### Finding the biaxial strain in the (110) plane that gives NbAs (I4_1md) a chosen density

The question is at which biaxial strain in the (110) plane the density of NbAs (I4_1md) reaches 8.138 g/cm³, within 0.030 g/cm³. Calculations with LDA in the unnamed plane-wave code are used to answer it. Calculations are available only at -2, -1, 0, +1 and +2 %.

At 0 %, the first calculation gives 8.276 g/cm³.

So far the value is too high. The relevant fact is that stretching a crystal usually lowers its density. Accordingly, +2 % is tried next. Its result is 8.019 g/cm³.

A linear estimate from the last two results points to about +1.1 %. The closest setting that can be used is +1 %. It yields 8.147 g/cm³.

This meets the target of 8.138 g/cm³ within the tolerance. Three runs were needed in total.